Goal for ScGa3N4 (P-6m2): find the pressure that gives a density of 5.577 g/cm³, to within 0.010 g/cm³. Runs are done in Quantum ESPRESSO 7.5 at the PBE level. The available settings are 0, 1.5, 3, 4.5 and 6 GPa, and no others can be run.

Run 1, at 0 GPa, yields 5.389 g/cm³. Pressure raises the density. With the value too low, that points to 3 GPa as the next setting. Result: 5.493 g/cm³. A straight line through the last two runs reaches the target at about 5.4 GPa. The nearest available setting is 6 GPa, which gives 5.583 g/cm³. Target reached, and the search ends after three runs.

For reference, here is the full list of runs so far, oldest first.

| pressure (GPa) | density (g/cm³) |
|---|---|
| 0 | 5.389 |
| 3 | 5.493 |
| 6 | 5.583 |